I looked for a crystal with an effective electron mass of 1.069 mₑ, within 0.090 mₑ, among 10 crystals that contain titanium, working through them one at a time with GLLB-SC in GPAW 26.7.0. I should add that the structures used here had already been relaxed with PBEsol.

Each candidate's minimum direct gap was already available from earlier calculations, and the table below lists them.

```
candidate,structure,minimum direct gap (eV)
CaTiO3,Amm2,4.89
Sr2HfTiO6,P4/mmm,4.85
SrTiO3,cubic perovskite,4.24
Zr3TiO8,C222,5.50
TiCu4S4,I-42m,2.90
TiC,zinc blende,1.22
Cs4TiSnCl12,P4/mmm,4.12
Ba2ZrTiO6,Amm2,5.34
TiO2,P4_2/nmc,4.56
SrTiO3,P4mm,4.32
```

Among crystals that contain titanium, a larger minimum direct gap has mostly gone with a larger effective electron mass in earlier results, which helped decide which candidate to try.

To begin with I took SrTiO3 (P4mm), which gave 0.758 mₑ. Being too low, the result pointed to a crystal with a larger minimum direct gap. That was TiO2, at 4.56 eV, with a result of 1.030 mₑ. This is therefore the crystal the search was meant to find, reached after two runs.